Target: a density of 4.40 g/cm³, within 0.10 g/cm³. The candidates are 11 crystals that contain phosphorus. Their density is calculated one by one with PET-MAD-S 1.6 in UPET 0.3.1.

The table below gives the known mean atomic mass of each candidate.

| candidate | structure | mean atomic mass (u) |
|---|---|---|
| AlInP2 | P-4m2 | 50.94 |
| AlGaSbP3 | Imm2 | 51.90 |
| Zn3As2P4 | P-43m | 52.21 |
| GaIn2AsP2 | Cm | 72.71 |
| CuRu2P2I2 | F-43m | 83.06 |
| KNi2Sb2P2 | Immm | 65.99 |
| GaIn3P4 | I-43m | 67.26 |
| K3P | P6_3/mmc | 37.07 |
| BiPO4 | Cmcm | 50.66 |
| Al5Sb3P2 | R3m | 56.21 |
| AlGa2As2P | P1 | 57.87 |

The candidates are crystals that contain phosphorus. For such crystals that contain phosphorus, earlier results link a higher mean atomic mass with a higher density in most cases. The choice relies on this link. AlGaSbP3 is calculated first. Its density is 3.68 g/cm³. That is too low. The next candidate has a higher mean atomic mass. It is AlGa2As2P, with a mean atomic mass of 57.87 u. It gives 4.37 g/cm³. This crystal is the one sought. The search ends.